Searching crystals of space group P2_1/c for a target minimum direct gap

Target: a minimum direct gap of 1.2 eV ± 0.1 eV, among 11 crystals of space group P2_1/c. Each minimum direct gap is calculated individually with PBE in FLEUR MaX-R8.1. Before these calculations, all structures had been relaxed with PBEsol. The mean atomic mass of each candidate is already known:

| candidate | mean atomic mass (u) |
|---|---|
| TiO2 | 26.6 |
| SrGa2As2 | 75.4 |
| RuSbTe | 116.8 |
| SrLa2SnO6 | 58.0 |
| NbAlO4 | 30.6 |
| ZrO2 | 41.1 |
| NaSb | 72.4 |
| SiGeO4 | 27.5 |
| HfO2 | 70.2 |
| Pb2O3 | 92.5 |
| FeAsS | 54.3 |

The choice of candidate follows a trend seen in earlier results for crystals of space group P2_1/c: a higher mean atomic mass mostly comes with a smaller minimum direct gap.

1. First, SrLa2SnO6 is calculated, giving a minimum direct gap of 1.9 eV.
2. The result is above the target. We move to a higher mean atomic mass and try SrGa2As2 (75.4 u), which gives 1.3 eV.

This crystal matches the target of 1.2 eV, and the search ends after two runs.